# Screening of sulfur-doped crystals by substitution energy

The task is to find a crystal with a substitution energy of 0.888 eV, within 0.200 eV, among 12 sulfur-doped crystals. Calculations run one by one with MACE-MPA-0 in MACE 0.3.16.

Earlier calculations give the distance to the site's neighbours for every candidate. These values are listed here.

```
candidate   crystal structure                     defect  mean distance to neighbours (Å)
InPd5P                 P4/mmm  S-doped, cell of 28 atoms                            2.472
In3AsPN                  P3m1  S-doped, cell of 24 atoms                            2.759
Ca2Ta2O7                Fd-3m  S-doped, cell of 44 atoms                            2.342
Si5GeN8                    Pm  S-doped, cell of 28 atoms                            2.108
Ga2PN                     R3m  S-doped, cell of 28 atoms                            2.493
AlAgO2                 Pna2_1  S-doped, cell of 32 atoms                            2.246
OsSe2                    Pa-3  S-doped, cell of 24 atoms                            2.452
TaNb2N3                    Cm  S-doped, cell of 36 atoms                            2.364
Ge3N4                   Fd-3m  S-doped, cell of 28 atoms                            2.308
Ti3InN4                 Pm-3m  S-doped, cell of 32 atoms                            2.419
RbSn2AsBr2              P-6m2  S-doped, cell of 24 atoms                            3.226
GaIn3As4                 Amm2  S-doped, cell of 32 atoms                            2.675
```

Earlier results for sulfur-doped crystals show a trend. Those with a larger distance to the site's neighbours mostly have a lower substitution energy. This guides the choice of the next candidate. The first candidate is S-doped GaIn3As4. Its substitution energy comes out as -0.319 eV. Too low. So the next pick has a smaller distance to the site's neighbours. S-doped Ga2PN, with 2.493 Å, gives -1.194 eV. The rule of thumb fails for S-doped Ga2PN. Other factors besides the distance to the site's neighbours matter. The search continues. Since the value was too low, S-doped AlAgO2 was calculated next, its distance to the site's neighbours of 2.246 Å being smaller. The result was 2.741 eV. A straight line through the last two results puts the target at a distance to the site's neighbours of about 2.362 Å. S-doped TaNb2N3 comes nearest among those left, at 2.364 Å. It gives 2.394 eV. The result is above the target. S-doped OsSe2 has a larger distance to the site's neighbours (2.452 Å) and is tried next. It gives -0.144 eV. Linear estimate: distance to the site's neighbours about 2.416 Å. Closest left: S-doped Ti3InN4, at 2.419 Å. Value: 0.762 eV. This crystal fits. The search is complete after six runs.